The lattice parameter a of SnO2 (C2/m) should come to 13.12 Å, within 0.01 Å. Calculations in the unnamed code with r2SCAN show at which share of Sn replaced by Zr this happens. Runs are possible only at 0, 25, 50, 75 and 100 %.

At 75 %, the first result is 13.20 Å. This exceeds the target, but one result cannot say which way to move. A second run at 50 % gives 13.13 Å. The result is close enough to the target of 13.12 Å. The search stops here.